# Band gap of MoO2 (single layer) as a function of biaxial strain in its plane

Calculations with r2SCAN in GPAW 26.7.0 were run to find the biaxial strain in its plane that brings the band gap of MoO2 (single layer) to 0.24 eV, within 0.04 eV. Runs are restricted to 0, +1, +2 and +4 %, and no intermediate settings can be computed.

With the first setting, 0 %, the value is 1.01 eV.

Because the opening run already used the outermost setting and came out too high, the search could move in one direction only. The next run used +1 %, with the result 0.79 eV.

The last two runs, joined by a straight line, point to about +3.5 %. Taking the nearest setting, +4 %, gives 0.24 eV.

This lies within the tolerance, and the search ends here.